The task is to find the pressure that brings the mean nearest-neighbour distance of Nb4P2O (P-6m2) to 2.280 Å within 0.001 Å. To this end, calculations were performed with optB88-vdW in SIESTA. It should be noted that results can be obtained only at 0, 2, 4 and 8 GPa.

The initial run was made at 0 GPa and produced 2.287 Å. Because pressure usually brings the atoms closer together, a value that is too high indicates which side of the range to pursue. The run at 4 GPa was chosen on that basis and yields 2.272 Å. On a straight-line estimate through the last two results, the target lies at about 1.9 GPa. The next run was therefore made at 2 GPa, the nearest possible setting, and gave 2.280 Å. This value agrees with the target of 2.280 Å within the tolerance, and the search ends here.